This brief records a search among 15 crystals that contain germanium for a volume per atom of 23.97 Å³ (tolerance 0.50 Å³). Each candidate is calculated in turn with VASP 6.6.1 at the HSE06 level.

The mean atomic mass of each candidate is already known and is listed below.

| candidate | structure | mean atomic mass (u) |
|---|---|---|
| Sc2Ge2O7 | C2/m | 32 |
| Be2SiGeAs2P2 | P1 | 41 |
| Ga4Ge2SeS | I-4 | 67 |
| MgGeBi2 | I-42d | 129 |
| MgCu2GeSe2S2 | C2 | 56 |
| MgGe2SeS2 | I4/mmm | 52 |
| Cd4Si3GeAs4P4 | P1 | 64 |
| Si3Ge2C | Cmc2_1 | 40 |
| Mg3BeGe4P8 | C2 | 39 |
| TaGe | zinc blende | 127 |
| ZrGeO3 | cubic perovskite | 42 |
| MgBeGe2P4 | I-4 | 38 |
| Be2SiGeAs3P | P1 | 47 |
| CdCu2GeS4 | P1 | 55 |
| GeC | zinc blende | 42 |

Earlier results for crystals that contain germanium show that those with a higher mean atomic mass mostly also have a larger volume per atom. This relation guides the choice of the next candidate. The first candidate is MgCu2GeSe2S2, with a volume per atom of 21.09 Å³. The result is too low, so a crystal with a higher mean atomic mass is taken next: Ga4Ge2SeS, with a mean atomic mass of 67 u. It gives 23.17 Å³. Since the value falls short of the target, the next candidate has a higher mean atomic mass. This is TaGe (127 u), which yields 24.57 Å³. Result: no crystal found. Judging by the results so far and the rule that guided the search, the mean atomic mass of the sought crystal is expected to lie between 67 u and 127 u. No untried candidate lies in this interval. The closest result was 24.57 Å³, for TaGe.